# Which biaxial strain in the (001) plane brings the density of In2AsN (P-4m2) to a set value?

Which biaxial strain in the (001) plane gives In2AsN (P-4m2) a density of 6.34 g/cm³, to within 0.01 g/cm³? Runs with PBEsol in ABINIT 10.8.3 settle the question. You can run the calculation only at -3, -2, -1 and 0 %.

Run one uses 0 % and returns 6.25 g/cm³. The current value is too low. From physics we know that stretching a crystal usually lowers its density, so -2 % is the sensible next choice. It yields 6.34 g/cm³. That meets the target within the tolerance. The search ends here, after two runs.